Screening lead-doped crystals for a given substitution energy

The question here is which of 13 lead-doped crystals has a substitution energy of 1.544 eV, within 0.200 eV. The substitution energy was calculated with r2SCAN in VASP, for one candidate at a time.

Below, the candidates are listed together with their distance to the site's neighbours from earlier calculations.

| candidate | crystal structure | defect | mean distance to neighbours (Å) |
|---|---|---|---|
| BaF2 | fluorite | Pb-doped, cell of 24 atoms | 2.6055 |
| Ba2TaBiO6 | R-3 | Pb-doped, cell of 40 atoms | 2.3334 |
| GaW3 | Pm-3n | Pb-doped, cell of 32 atoms | 2.8686 |
| LiHg | CsCl type | Pb-doped, cell of 32 atoms | 2.9108 |
| LiTaO3 | R3c | Pb-doped, cell of 40 atoms | 2.5129 |
| AlGa2In2Sb5 | Imm2 | Pb-doped, cell of 30 atoms | 2.9619 |
| TaNb2VN4 | Pmm2 | Pb-doped, cell of 32 atoms | 2.3718 |
| CdSnAs2 | I-42d | Pb-doped, cell of 32 atoms | 2.7105 |
| Al3BiSbAs | P3m1 | Pb-doped, cell of 24 atoms | 2.8726 |
| InTe | rock salt | Pb-doped, cell of 32 atoms | 3.1827 |
| TaNb3P4 | C2 | Pb-doped, cell of 32 atoms | 2.7168 |
| In4Te3 | R-3m | Pb-doped, cell of 28 atoms | 3.2235 |
| MgCuP | Pnma | Pb-doped, cell of 24 atoms | 2.7157 |

In earlier results for lead-doped crystals, the distance to the site's neighbours and the substitution energy mostly move in opposite directions, so that a larger distance to the site's neighbours goes with a lower substitution energy. We use this to pick candidates.

A first calculation for Pb-doped TaNb2VN4 gives 7.899 eV. This is too high, so the next candidate should have a larger distance to the site's neighbours. We chose Pb-doped AlGa2In2Sb5, with a distance to the site's neighbours of 2.9619 Å, which gives 1.026 eV. The linear estimate based on the last two results is a distance to the site's neighbours of about 2.9174 Å. We therefore calculated Pb-doped LiHg, whose distance to the site's neighbours of 2.9108 Å is the closest among those left, and obtained 0.087 eV. For Pb-doped LiHg, the value moved away from the target instead of toward it. Clearly the distance to the site's neighbours is not the only factor, but the search goes on. Since the result is too low, we moved to a smaller distance to the site's neighbours and calculated Pb-doped TaNb3P4 (2.7168 Å), obtaining 4.739 eV. A linear estimate from the last two results places the target near a distance to the site's neighbours of 2.8500 Å. The closest remaining candidate is Pb-doped GaW3, at 2.8686 Å, which gives 3.155 eV. The value lies above the target. A crystal with a larger distance to the site's neighbours is therefore next: Pb-doped Al3BiSbAs, whose distance to the site's neighbours is 2.8726 Å. It gives 1.549 eV. This crystal therefore meets the requirement, and no further candidates need to be calculated.